Searching over the biaxial strain in the (0001) plane for a wanted volume per atom of GeC (P3m1)

The volume per atom of GeC (P3m1) depends on the biaxial strain in the (0001) plane. We look for the biaxial strain in the (0001) plane that gives 12.46 Å³, within 0.05 Å³. For this we run rev-vdW-DF2 calculations in VASP 6.6.1. The calculations can be done only at -3, -2, -1 and 0 %.

A first run at −1 % gives 12.61 Å³. The result so far is too high. We know that stretching a crystal usually gives it more volume. So the next run uses −2 %. It gives 12.37 Å³. Here the target of 12.46 Å³ lies between two neighbouring settings, −2 % and −1 %. Neither of their results is within the tolerance. Of the two, −2 % comes closest, at 12.37 Å³. Interpolating linearly, the target would be met at about −1.6 %.